Let us find, among 12 crystals of three elements, one whose band gap is 1.526 eV within 0.200 eV. We calculate the candidates one by one with revPBE in GPAW 26.7.0. A relaxation with PBE provided the crystal structures for these calculations.

We already know the mean atomic mass of every candidate, as listed below.

```
candidate  structure  mean atomic mass (u)
W5Mo3N8        P-3m1                    82
GaIn2Sb3        Imm2                   111
SiGeO4       P-42_1m                    27
MgHfO3          C2/m                    50
InBSb2         P-4m2                    92
ZnGeN2        Pna2_1                    42
Ag5AuSn2        Pmm2                   122
BeSO4            I-4                    18
K2SnI6        P4/mnc                   106
HfGeO4        P2_1/c                    53
Hf3GeO8         Pmmm                    61
TaNb3N4        P-6m2                    64
```

To choose the next candidate, we use a trend from earlier results for crystals of three elements: where the mean atomic mass is higher, the band gap is mostly smaller. We start with TaNb3N4, which gives 0.000 eV. This is too low, so a crystal with a lower mean atomic mass is chosen next: ZnGeN2, with a mean atomic mass of 42 u. It gives 1.716 eV. This crystal fits the target, and the search is done.